You wanted to know at which share of Ca replaced by La Ca (fcc) has a density of 2.761 g/cm³, to within 0.300 g/cm³. I ran PET-OMAD-S in UPET at several settings to find out. Keep in mind that the calculations can only be done at 0, 25, 50, 75 and 100 %.

At 100 %, the first result was 6.832 g/cm³. After the first result came back too high at an end of the range, the search could only go one way. 50 % was next in line and returned 3.953 g/cm³. A straight line through the last two runs reaches the target at about 29 %. The nearest setting available is 25 %, which gave 2.727 g/cm³. With that, the target of 2.761 g/cm³ is met within the tolerance, and the search is done.